This search looked for the strain along [110] under uniaxial stress that brought the volume per atom of Fe3Ni3Pt2 (P4mm) to 12.479 Å³, with a tolerance of 0.010 Å³, using MACE-MPA-0 in MACE. The set of settings at which runs could be made was restricted to -4.5, -3, -1.5 and 0 %.

The search began at 0 %, which gave 12.748 Å³. The run left the value too high. As stretching a crystal usually gives it more volume, the setting was moved to -3 %, and the result was 12.568 Å³.

From the last two runs, a linear estimate placed the target near -4.5 %. The nearest available setting, -4.5 %, gave 12.475 Å³. The result lay close enough to the target of 12.479 Å³, so the search stopped here.